At which thickness of a film with (0001) faces does the electron affinity of Y2O3 (R-3c) come to 0.960 eV, within 0.002 eV? This was answered with HSE06@PBE calculations in GPAW. The crystal structures had been relaxed with PBEsol before these calculations. Runs were possible only at 7.5, 10, 12.4 and 14.9 Å.

A first calculation at 14.9 Å returned 0.957 eV.

The search opened at an extreme setting. The value there was under the target, so the next run moved inward to 10 Å, which yielded 0.990 eV.

The runs at 10 Å and 14.9 Å fell on either side of the target. A run at 12.4 Å, between the two, gave 0.961 eV.

The result fell inside the tolerance, so no further runs were made. The search took three runs.